The task is to find, among 10 crystals of space group C2/m, one with a minimum direct gap of 1.836 eV, give or take 0.090 eV. Candidates are calculated one by one with HSE06 in VASP. Before any of these values were calculated, the structures were relaxed using PBE+D3(BJ).

The table below gives the mean atomic mass, already known, for each of the candidates.

| candidate | mean atomic mass (u) |
|---|---|
| ScAuCl4 | 64 |
| WTeS | 114 |
| ZrHfS4 | 66 |
| Mg2BrCl3 | 39 |
| InAgCl4 | 61 |
| GaCuBr4 | 75 |
| As2Se3 | 77 |
| ZrHf2Se6 | 102 |
| PtSn3S8 | 67 |
| Bi2TeSe2 | 141 |

Earlier results for crystals of space group C2/m show that those with a higher mean atomic mass mostly have a smaller minimum direct gap, which helps to guide the choice.

The first candidate is ScAuCl4, with a minimum direct gap of 2.404 eV.

That is too high, so the next candidate should have a higher mean atomic mass: GaCuBr4, with 75 u. It gives 1.799 eV.

That settles it: this is the crystal that meets the target of 1.836 eV.